Pressure required for a target electronic permittivity in LaYO3 (P3m1)

Search over pressure for LaYO3 (P3m1). Goal: electronic permittivity 4.737 ± 0.005. Each run uses PBEsol in VASP 6.6.1. The available settings are limited to 0, 2.5, 5, 7.5 and 10 GPa.

First run, at 7.5 GPa: 4.785.

Since the value is too high and a single run gives no direction, the next run is at 2.5 GPa. Result: 4.737.

This meets the target of 4.737 within tolerance, so no further runs are needed.